## Dependence of the uniaxial stress of Hg2TeS (P3m1) on strain along [0001] under uniaxial stress

The search described here concerns the strain along [0001] under uniaxial stress at which the uniaxial stress of Hg2TeS (P3m1) attains −0.6 GPa, allowing a deviation of 0.1 GPa. It relies on calculations with Stillinger-Weber, run in LAMMPS 22 Jul 2025. Results can be obtained at -2, -1, +1 and +2 %, and at no other settings.

A first calculation is carried out at −2 % and returns −1.1 GPa.

It is known that more stretching needs more tensile stress. As the value at this stage is too low, the search proceeds to −1 %, which gives −0.6 GPa.

The result is therefore close enough to the target of −0.6 GPa, and the search ends after two runs.